Aim: among 11 crystals of space group P3m1 that contain phosphorus, find one with a mean nearest-neighbour distance of 2.397 Å, within 0.006 Å. Candidates are calculated one by one with PBEsol in Quantum ESPRESSO 7.5.

The mean atomic mass of each candidate is already known and is listed below.

| candidate | mean atomic mass (u) |
|---|---|
| In3SbP2 | 88.0 |
| AlGa4InP6 | 50.5 |
| AlInAsP | 61.9 |
| OsPbAsP | 125.8 |
| Ga3InAsP3 | 61.5 |
| AlGaAsP3 | 44.1 |
| Ga3SbAsP | 72.8 |
| AlPbP | 88.4 |
| AlIn2P2N | 55.4 |
| CrFeAsP | 53.4 |
| AlGaInP3 | 50.7 |

Among crystals of space group P3m1 that contain phosphorus, a higher mean atomic mass has mostly gone with a larger mean nearest-neighbour distance in earlier results. The search uses this as a guide, within crystals of space group P3m1 that contain phosphorus.

For AlInAsP, the first candidate, the mean nearest-neighbour distance is 2.434 Å. Above the target, so the search moves to a lower mean atomic mass. AlGa4InP6, with 50.5 u, gives 2.373 Å. A straight line through the last two results puts the target at a mean atomic mass of about 55.0 u. Of those left, AlIn2P2N comes nearest (55.4 u) and gives 2.275 Å. For AlIn2P2N, the result moved away from the target rather than towards it. Mean atomic mass is therefore not the whole story. The search continues. Since the value is too low, Ga3InAsP3 is chosen for its higher mean atomic mass of 61.5 u. Its result is 2.393 Å. This crystal is the one sought. The search is complete after four runs.